The strain along [0001] under uniaxial stress that gives LaInO3 (R-3c) a chosen uniaxial stress

The target is a uniaxial stress of −1.44 GPa for LaInO3 (R-3c), within 0.30 GPa. The setting to vary is strain along [0001] under uniaxial stress. Each run uses PBE in SIESTA. The settings at which a calculation may be performed are restricted to -2, -1, +1 and +2 %.

The first result is 2.72 GPa. It comes from the run at +2 %.

So far the result was too high. It is known that more stretching needs more tensile stress. That pointed to +1 % as the next setting. The run gave 1.45 GPa.

A straight line through the last two runs reaches the target at about −1.3 %. The nearest available setting is −1 %. It gives −1.43 GPa.

This result is within the tolerance. In total the search used three runs.